### Picking out a crystal of wanted minimum direct gap from crystals that contain tungsten

Among 8 crystals that contain tungsten, we look for a minimum direct gap of 2.631 eV within 0.020 eV. Candidates are run one after another with PBE+D3(BJ) in VASP 6.6.1.

From earlier calculations, the volume per atom of every candidate is already known:

| candidate | structure | volume per atom (Å³) |
|---|---|---|
| Li2TiWF12 | R-3m | 15.9 |
| WMo3Se2S6 | Cm | 17.9 |
| W2SeS3 | Pmm2 | 18.0 |
| W3MoS8 | P-6m2 | 17.4 |
| W4TeSe7 | P3m1 | 20.4 |
| W2TeSe3 | Pmc2_1 | 21.0 |
| WS3 | P-42_1m | 30.1 |
| W2Te3Se | P-3m1 | 23.1 |

Among crystals that contain tungsten, a larger volume per atom has mostly gone with a smaller minimum direct gap in earlier results, and the search uses this as a guide.

First up is W2SeS3: 1.235 eV. Since the result falls short, the next pick has a smaller volume per atom: Li2TiWF12 at 15.9 Å³, yielding 2.618 eV. The search is therefore over: this crystal meets 2.631 eV.